Which of 11 crystals of four elements has a minimum direct gap of 5.4 eV, within 0.1 eV? The minimum direct gap is calculated with r2SCAN in VASP 6.6.1, one candidate at a time. Geometries were taken from a prior relaxation with PBE. Below, each candidate is listed with its known mean atomic mass.

```
candidate,structure,mean atomic mass (u)
Y2Sc3AlN6,P3m1,35.31
HfTiPb2S6,Pmm2,83.31
KHf2BiO6,Amm2,70.11
Li6BrClO2,P4/mmm,18.90
TaNbSb2O10,Pm,48.38
Al3InAs3P,R3m,56.44
Zn2BeHg2Te5,R3m,117.90
Na3Bi2PS6,P-3m1,59.19
Ba4TaGaO8,C2/m,66.28
GePb4Te2Se3,Cm,139.35
SiGeN2O,Cc,28.95
```

Earlier data on crystals of four elements show that the minimum direct gap is mostly smaller where the mean atomic mass is higher. This holds for crystals of four elements and directs the search.

The first candidate is SiGeN2O, with a minimum direct gap of 4.2 eV.

With the value too low, the next candidate is Li6BrClO2, with a lower mean atomic mass (18.90 u). It yields 5.3 eV.

This crystal satisfies the target, and no further candidates are needed.